# Finding the pressure that gives Lu4Ti3O12 (R-3) a wanted density

For Lu4Ti3O12 (R-3), the density is to be brought to 9.00 g/cm³, within 0.04 g/cm³, by choosing the pressure. Calculations with PBEsol in VASP at different settings settle the question. Calculations are available only at 0, 4, 8 and 16 GPa, so the answer has to be chosen from among these settings.

We begin at 8 GPa and obtain 8.64 g/cm³.

As the value we have is too low, we use the fact that pressure raises the density to decide where to go next. This points to 16 GPa, for which the calculation gives 8.99 g/cm³. This is within the tolerance, so the search ends here after two runs.